The transverse strain of Zr3CN2 (Immm) should come to 0.3 %, within 0.1 %. The question is which strain along [001] under uniaxial stress achieves this. Runs with CHGNet 0.3.0 in the chgnet package are used to find out. Only -2, -1, +1 and +2 % can be used. Other settings are not available for runs.

The search starts at -2 %. The result is 0.7 %.

The value so far is too high. It is known that a crystal that is stretched in one direction usually shrinks across it. The next setting is therefore +1 %. It gives -0.4 %.

A linear estimate from the last two runs points to about -0.9 %. The closest setting that can be used is -1 %. The result there is 0.3 %.

The result meets the target of 0.3 % within the tolerance. The search stops after three runs.